**Setting the transverse strain of TaSiGe (I4mm) by means of the strain along [110] under uniaxial stress**

To find the strain along [110] under uniaxial stress that gives TaSiGe (I4mm) a transverse strain of -0.13 % within 0.02 %, I ran a series of r2SCAN calculations with the unnamed code. I could run the calculations only at the following settings: -2, -1, +1 and +2 %.

The starting point was +1 %, where the value came out as -0.10 %. It is known that a crystal that is stretched in one direction usually shrinks across it. Because the current value was too high, this pointed to +2 % as the next setting, and the run there gave -0.19 %. The search ended without a match. The target of -0.13 % falls between the results for the neighbouring settings +1 % and +2 %, but both lie outside the tolerance. I report +1 % as the closest, at -0.10 %, and linear interpolation places the target near +1.3 %.